Goal: a maximum zone-centre phonon frequency without LO shift of 506.8 cm⁻¹ ± 2.0 cm⁻¹ for MgF2 (rutile), by varying the biaxial strain in the (001) plane. Calculations: PBE, Quantum ESPRESSO 7.5. The available settings are -1.6, -0.8, 0, +0.8 and +1.6 %, and no others.

The run at 0 % comes out at 487.9 cm⁻¹. Too low, and one run shows no direction, so a second run follows at -0.8 %: 497.8 cm⁻¹. The last two runs, joined by a straight line, point to about -1.53 %. At -1.6 %, the closest available, the result is 507.9 cm⁻¹. This lies within the tolerance. Done after three runs.